This search determined the biaxial strain in the (001) plane at which the maximum atomic spin moment of Fe3Ni2 (P4/mmm) equalled 2.428 μB within 0.010 μB, using PBEsol in VASP. The available settings were limited to -2, -1, 0, +1 and +2 %, and no runs were made at other values.

At 0 %, the starting point, the result was 2.478 μB.

The value lay above the target. Since a single run gave no direction, a second was made at −2 %, giving 2.385 μB.

A linear estimate from the last two runs gave about −1.1 %, and the calculation was therefore made at −1 %, the nearest setting, yielding 2.426 μB.

The result lay within the tolerance around the target of 2.428 μB, so no further run was made.